Calculations with MACE-MPA-0 in MACE 0.3.16 are used to find the pressure that brings the volume per atom of Al6CuIr (P-6m2) to 15.12 Å³ within 0.04 Å³. Calculations are available only at the following settings: 0, 2.5, 5 and 7.5 GPa.

The starting point is 0 GPa. The result there is 15.45 Å³. At this stage the result is too high. It is known that pressure lowers the volume per atom. The search therefore moves to 5 GPa, where the value is 14.85 Å³. From a straight line through the previous two points, the target should be reached at roughly 2.8 GPa. The next run, at 2.5 GPa, gives 15.13 Å³. The result is close enough to the target, and the search stops after three runs.

For reference, the complete set of runs is tabulated below in the sequence in which they were carried out.

<table>
<tr><th>pressure (GPa)</th><th>volume per atom (Å³)</th></tr>
<tr><td>0</td><td>15.45</td></tr>
<tr><td>5</td><td>14.85</td></tr>
<tr><td>2.5</td><td>15.13</td></tr>
</table>